Determination of the biaxial strain in the (001) plane that gives Si3Ge3N8 (C2) a specified in-plane stress

The search concerns Si3Ge3N8 (C2) and asks which biaxial strain in the (001) plane brings its in-plane stress to −10.3 GPa, within 2.0 GPa. The answer is obtained from MACE-MPA-0 calculations in MACE 0.3.16. Calculations are available only at -3, -1.5, +1.5 and +3 %.

The first run, at +3 %, gives 11.8 GPa. The value obtained so far is too high. Since more stretching needs more tensile stress, the next setting is −1.5 %, which gives −7.1 GPa. The last step moved the value in the right direction but not far enough. The next run is at −3 %, further along, and gives −14.9 GPa. The results for −3 % and −1.5 %, two neighbouring settings, enclose the target of −10.3 GPa, and no setting between them is available. Neither result is within the tolerance. The closer one is −1.5 %, with −7.1 GPa, and a straight-line estimate reaches the target at about −2.1 %.